Exercise: at which share of Ge replaced by Si does the lattice parameter c of PdGe (Pnma) reach 6.205 Å, within 0.007 Å? Calculations with PBEsol in VASP 6.6.1 answer this. We may compute the crystal at 0, 25, 50, 75 and 100 % and at no other setting.

The first run, at 50 %, gives 6.163 Å. One run below the target fixes no direction, so a second is made at 100 %, giving 6.088 Å. Drawing a straight line through the last two points puts the target near 22 %. We run the nearest setting, 25 %, and get 6.201 Å. Close enough to 6.205 Å, within the tolerance. Done.